Target: a mean nearest-neighbour distance of 3.3782 Å, within 0.0400 Å, among 12 crystals of the CsCl type. Each candidate is calculated in turn with PET-OMat-S in UPET 0.3.1.

Already available for all candidates is the mean atomic mass, shown below.

\begin{tabular}{lr}
\hline
candidate & mean atomic mass (u) \\
\hline
FePd & 81.13 \\
InBi & 161.90 \\
LaMg & 81.61 \\
ZnO & 40.69 \\
NiSn & 88.70 \\
TiZn & 56.62 \\
MnCo & 56.94 \\
CdCu & 87.98 \\
CdAg & 110.14 \\
MnHg & 127.76 \\
NiB & 34.75 \\
LuMg & 99.64 \\
\hline
\end{tabular}

Guided by earlier results for crystals of the CsCl type, where a higher mean atomic mass mostly came with a larger mean nearest-neighbour distance, the search picks candidates accordingly.

1. The first candidate is MnHg, and its mean nearest-neighbour distance comes out as 2.8850 Å.
2. Since the result falls short, InBi is chosen for its higher mean atomic mass of 161.90 u. Result: 3.3813 Å.

Target of 3.3782 Å met. This crystal is the one the search was after.